Target: a band gap of 1.644 eV for Al4Se3S (P3m1), within 0.010 eV. Calculations with r2SCAN+D3(BJ) in VASP search over biaxial strain in the (0001) plane. The geometries come from an earlier relaxation with PBE+D3(BJ). Runs can be made at -1.5, 0, +1.5 and +3 % and at no other settings.

A first calculation at 0 % yields 1.548 eV. One run cannot tell which way raises the value. A run at +3 % gives 1.358 eV.

On a straight line through the last two points, the target lies at about -1.5 %. A run at the nearest setting, -1.5 %, gives 1.647 eV. That meets the target of 1.644 eV within tolerance. The search stops here, after three runs.